For PbI2 (CdI2 type), the maximum zone-centre vibration frequency should reach 176 cm⁻¹, within 5 cm⁻¹. The task is to find the share of Pb replaced by Ca at which this happens. Each run is a PET-MAD-S 1.6+D3(BJ) calculation in UPET 0.3.1. Results can be computed for 0, 25, 50, 75 and 100 %, but not for any other setting.

The search begins at 0 %. Here the result is 114 cm⁻¹.
The first result, taken at the outermost setting, was under the target. The search can only move one way from there, so 25 % followed, giving 178 cm⁻¹.
The target of 176 cm⁻¹ is met within the tolerance. The search took two runs.
Between the runs, an interpolation puts exactly 176 cm⁻¹ at about 24.2 %.